Using SevenNet with SevenNet-0, I went through 17 crystals that contain tin one at a time to find one with a Young's modulus of 80 GPa, within 5 GPa.

We already have the mean nearest-neighbour distance for all candidates from earlier calculations:

| candidate | structure | mean nearest-neighbour distance (Å) |
|---|---|---|
| CdSnO3 | R32 | 2.1406 |
| Sc2SnO5 | Cmcm | 2.0569 |
| HgSnCO | R3m | 2.1250 |
| Co2CuSn | Heusler | 2.5749 |
| Sr2SnPbO6 | P4mm | 2.2074 |
| Mg6InSn | P4/mmm | 3.1714 |
| Ca6SnO8 | Fm-3m | 2.2754 |
| CaSnS2 | R-3m | 2.8899 |
| ZrNiSn | P-62m | 2.6985 |
| Ti5SnAs6 | C2/m | 2.6060 |
| Ni3Sn3Bi | Cm | 2.6341 |
| Li2SnTe3 | Cm | 2.6915 |
| NiAgSn2 | P-3m1 | 2.6623 |
| Ba4TlCdSn2 | R-3m | 3.6941 |
| MnCo2Sn3 | Imma | 2.6257 |
| Si3GeSnC3 | R3m | 1.9636 |
| MgZn2SnO4 | C2/m | 2.1374 |

The choice leans on earlier results for crystals that contain tin, where a larger mean nearest-neighbour distance has mostly meant a lower Young's modulus.

Starting with Mg6InSn, the calculated Young's modulus is 20 GPa. That's too low, so next is a crystal with a smaller mean nearest-neighbour distance: Co2CuSn, at 2.5749 Å. It gives 79 GPa. That is the one. Finished after two runs.